### A search among crystals that contain oxygen for a given density: progress report

This search covers 9 crystals that contain oxygen. The aim is a density of 4.8 g/cm³, with a tolerance of 0.1 g/cm³, and the density is computed with SevenNet-l3i5+D3(BJ) in SevenNet for one candidate at a time. Below is the mean atomic mass of each candidate, which is available before any of the new calculations.

```
candidate         structure  mean atomic mass (u)
KNaTaNbO6             F-43m                    43
GeSn3O8                Immm                    46
ScBiO3                 P3m1                    60
K4TaSbO6                 P3                    46
Ca2TiSnO6              I4/m                    34
Ba2ZrHf2TiPb2O12       Fmmm                    69
BaTi2SnO6              Imm2                    45
ZrGeO4             I4_1/amd                    38
CdH2O2                P-3m1                    29
```

For crystals that contain oxygen, previous results suggest that the mean atomic mass and the density tend to rise together: a higher mean atomic mass mostly means a higher density. The search makes use of this. We started with BaTi2SnO6, which gives 5.7 g/cm³. The target lies lower, so we went to a crystal with a lower mean atomic mass: ZrGeO4, at 38 u, which gives 5.3 g/cm³. The last two results define a straight line that reaches the target at a mean atomic mass of about 29 u. Among those left, CdH2O2 is closest (29 u), and its result is 4.8 g/cm³. That matches the target of 4.8 g/cm³ within the tolerance, and the search ends after three runs.